Setting the density of Ge6TeSe5 (C2/m) by varying the strain along [100] under uniaxial stress

At what strain along [100] under uniaxial stress does the density of Ge6TeSe5 (C2/m) reach 5.55 g/cm³, to within 0.01 g/cm³? We answer this with PET-MAD-S 1.6 calculations in UPET. Since calculations could be done at -3, -1.5, 0 and +1.5 % only, the question must be answered among these values.

We begin at −1.5 % and obtain 5.62 g/cm³. At present the result is too high. We know that stretching a crystal usually lowers its density, and this points towards 0 %. That setting gives 5.59 g/cm³. A straight line through the last two runs reaches the target at about +2.0 %. The nearest available setting is +1.5 %, which gives 5.55 g/cm³. That is close enough to 5.55 g/cm³, and the search stops after three runs.